# Selecting from crystals that contain tellurium for a required volume per atom

The aim is to find which of 11 crystals that contain tellurium has a volume per atom of 13.545 Å³ to within 0.700 Å³. Candidates are taken one at a time and calculated with SevenNet-0 in SevenNet 0.13.0. Below are the candidates together with their known mean atomic mass.

| candidate | structure | mean atomic mass (u) |
|---|---|---|
| Mg4Te2SeS | Pm | 57.93 |
| Mg7HgTe2S6 | P3m1 | 51.14 |
| BaSrMgTeO6 | F-43m | 47.28 |
| Zn6Te3SeS2 | P31m | 76.51 |
| Zn4TeSe3 | P-43m | 78.25 |
| CaMgTe4 | P2_1/c | 95.80 |
| Ge3Bi2Te3Se3 | C2/m | 114.14 |
| Na2YTe2F | Cmmm | 68.18 |
| Sr2CuTeO6 | Fm-3m | 46.24 |
| ZnSnTeSe | R3m | 97.67 |
| Ag2HgSiTe2SeO | Cm | 99.32 |

Earlier results for crystals that contain tellurium show that those with a higher mean atomic mass mostly also have a larger volume per atom. We used this to guide the choice of candidates.

Our first candidate, Mg4Te2SeS, gives a volume per atom of 29.354 Å³. To bring the value down, we take Sr2CuTeO6, which has a lower mean atomic mass (46.24 u). This gives 12.928 Å³. That matches the target of 13.545 Å³, and the search stops after two runs.